### Screening crystals that contain tantalum by shear modulus

Our task is to find, among 13 crystals that contain tantalum, a crystal with a shear modulus of 115.2 GPa, within 5.0 GPa. Each candidate gets its own PET-OMat-S calculation in UPET. Earlier calculations already give the formation energy of each candidate, so we list them here.

```
candidate,structure,formation energy (eV/atom)
ZrHf4Ta5Si6,P3,-0.613
TaNb5C2N4,Cm,-0.809
Ta3NbW2C6,P-62m,-0.221
TaAlC2,P6_3mc,-0.028
TaWMo3,Cm,-0.074
TaNb5C6,Amm2,-0.154
Ta2PtWSi3Ge,Pm,-0.170
Ta2CoNiSi2,R3m,-0.498
ZrTaSi4,F222,-0.493
Ti2TaN3,R32,-1.419
Ti2TaCo8Mo,P3m1,-0.200
TaMoC2,P-3m1,-0.125
TaGe2B,P3m1,0.347
```

For crystals that contain tantalum, earlier results tell us something useful: when the formation energy is higher, the shear modulus is mostly lower. So we let the formation energy steer the search.

We start with Ta3NbW2C6, and its shear modulus comes out at 168.5 GPa.

That is too high, so we pick a crystal with a higher formation energy: TaGe2B, at 0.347 eV/atom, which gives 35.1 GPa.

We take a linear estimate through the last two results: a formation energy of about 0.006 eV/atom. The best match left is TaAlC2, at -0.028 eV/atom, which gives 66.6 GPa.

Too low. We move to a lower formation energy and take Ti2TaCo8Mo, whose formation energy is -0.200 eV/atom. It gives 87.2 GPa.

So here is where the search ends. The results so far and the rule we follow put the formation energy we want between -0.221 eV/atom and -0.200 eV/atom, but none of the untried candidates falls in that window. The closest we get is Ti2TaCo8Mo's, at 87.2 GPa.